## Screening crystals of space group P-1 for a target formation energy

Search among 12 crystals of space group P-1 for a formation energy of -1.81 eV/atom, tolerance 0.09 eV/atom. Method: PBEsol in the unnamed code, one candidate per run. Volume per atom for each candidate, known from earlier calculations:

| candidate | volume per atom (Å³) |
|---|---|
| Al2AgAu | 16.7 |
| FeRh2Te4 | 20.6 |
| RbAuI2Br | 37.0 |
| RuAs4 | 18.7 |
| RuSb4 | 25.2 |
| Cr2WMoSi8 | 12.5 |
| RuP3 | 15.0 |
| TiVMo2O8 | 10.5 |
| SrCaMg2O8 | 11.4 |
| NiP2O6 | 12.4 |
| TaVO5 | 11.0 |
| KLi3PbO4 | 12.3 |

Guide for the choice: among crystals of space group P-1, a larger volume per atom has mostly come with a higher formation energy in earlier results. We start with RuAs4. Result: -0.19 eV/atom. Too high. Next is a crystal with a smaller volume per atom: TiVMo2O8, at 10.5 Å³. It gives -2.32 eV/atom. A linear estimate puts the target at about 12.5 Å³ in volume per atom. The nearest candidate left is Cr2WMoSi8, with 12.5 Å³. Result: -0.48 eV/atom. The last two results, on a straight line, point to a volume per atom of about 11.1 Å³. TaVO5 (11.0 Å³) is nearest and gives -2.57 eV/atom. Too low. We choose NiP2O6, with a larger volume per atom of 12.4 Å³. It gives -1.79 eV/atom. The target was -1.81 eV/atom. This crystal meets it, so the search stops.